The maximum zone-centre phonon frequency without LO shift of Ga3As2P (Cm) should come to 343 cm⁻¹, within 1 cm⁻¹. The question is which strain along [010] under uniaxial stress achieves this. Runs with PBE in the unnamed code are used to find out. The search is limited to -2, -1, 0, +1 and +2 %. Runs cannot be made at any other setting.

The first run is at 0 %. It gives 339 cm⁻¹. That is too low. The direction is not yet known. A second run goes at −1 %. It gives 343 cm⁻¹. The result meets the target of 343 cm⁻¹ within the tolerance. The search stops after two runs.